Pressure needed for a chosen maximum atomic spin moment in PrBi2IO4 (P4/mmm)

At what pressure does the maximum atomic spin moment of PrBi2IO4 (P4/mmm) reach 1.719 μB, within 0.003 μB? Calculations with PBEsol in the unnamed plane-wave code were used to find out. Bear in mind that we can only look at 0, 4, 8, 12 and 16 GPa, since those are the settings for which runs can be done here.

A first calculation at 0 GPa yields 1.795 μB.
The first run sat at one end of the available settings and its value came out too high. That leaves only the settings on one side, so the next run uses 4 GPa, which gives 1.765 μB.
A straight line through the last two runs reaches the target at about 10.1 GPa. The nearest available setting is 12 GPa, which gives 1.727 μB.
Still short of the target, though in the right direction. A run further along, at 16 GPa, yields 1.710 μB.
The search ends without a match. Settings 12 GPa and 16 GPa sit next to each other and bracket the target of 1.719 μB, yet both miss it by more than the tolerance. Of the two, 12 GPa comes closest at 1.727 μB, and linear interpolation puts the target at roughly 13.9 GPa.